Searching crystals of three elements for a target volume per atom

Which of these 13 crystals of three elements has a volume per atom of 33.4 Å³, to within 0.9 Å³? We find out by calculating candidates one after another with PBE in CP2K.

For reference, the known values of mean atomic mass are:

```
candidate	mean atomic mass (u)
Pb4Te3S (Pm-3m)	155.5
MgPtSb (half-Heusler)	113.7
Os4GeSn3 (R3)	148.7
Ti4Ni3Ir (P4/mmm)	70.0
NaLi7O4 (P-43m)	11.3
Sr3Zr2O7 (I4/mmm)	46.4
Ta2Nb5P7 (C2/m)	74.5
Y3NbO7 (Cmcm)	42.9
VCoSi (Pnma)	46.0
ScAlSb2 (R3m)	78.9
ZrHf3N4 (Cmmm)	85.3
In2PN (P-4m2)	68.7
LiOsO3 (R-3c)	49.0
```

Among crystals of three elements, those with a higher mean atomic mass mostly have a larger volume per atom as well, judging by earlier results. That shapes which candidate we try.

Our first run is on Sr3Zr2O7, which gives 15.4 Å³.

The result is below target, so a higher mean atomic mass is called for. Os4GeSn3 has 148.7 u and comes out at 17.5 Å³.

We fell short, so the next pick has a higher mean atomic mass. That is Pb4Te3S, with 155.5 u, giving 33.8 Å³.

The search is done, since this crystal is the match. Total: three runs.